We want the pressure that brings the density of GeSnO3 (Amm2) to 6.02 g/cm³, allowing 0.02 g/cm³ either way. Calculations with AM05 in SIESTA settle this. Calculations are only available at the following settings: 0, 2.5, 5 and 7.5 GPa.

The first run, at 0 GPa, gives 5.77 g/cm³. So far the result is too low. We know that pressure raises the density, and that points the search toward 5 GPa. The run with 5 GPa gave 6.02 g/cm³. With that, the result is within the tolerance and the search is done.